## Matching a wanted maximum zone-centre phonon frequency without LO shift within a set of crystals that contain manganese

Which of 11 crystals that contain manganese has a maximum zone-centre phonon frequency without LO shift of 769.0 cm⁻¹, within 30.0 cm⁻¹? The maximum zone-centre phonon frequency without LO shift is calculated for one candidate at a time with PET-OMat-S in UPET 0.3.1. For each candidate, the mean nearest-neighbour distance has already been calculated. These values are as follows.

```
candidate  structure  mean nearest-neighbour distance (Å)
MnCrC2          Amm2                                 1.77
Mg2MnB6         C2/m                                 1.95
Mn3Rh3Sn2       P4mm                                 2.67
MnCoNi2B4         Pm                                 1.96
MnPt2Sn      Heusler                                 2.79
YMnAl         P4/nmm                                 2.69
MnNiB2P2          Pm                                 2.01
MnFe2Co         Cmmm                                 2.44
Mn2Cr2C       P4/mmm                                 2.03
MnFeCo          I4mm                                 2.45
CaMnSeS          R3m                                 2.73
```

For crystals that contain manganese, previous results indicate that the maximum zone-centre phonon frequency without LO shift is mostly lower where the mean nearest-neighbour distance is larger. The choice of candidates is guided accordingly. The first result, for Mn3Rh3Sn2, is 228.8 cm⁻¹. The result is too low, so a crystal with a smaller mean nearest-neighbour distance is taken next: MnCoNi2B4, with a mean nearest-neighbour distance of 1.96 Å. It gives 771.1 cm⁻¹. This is the crystal that was sought, and the search ends here.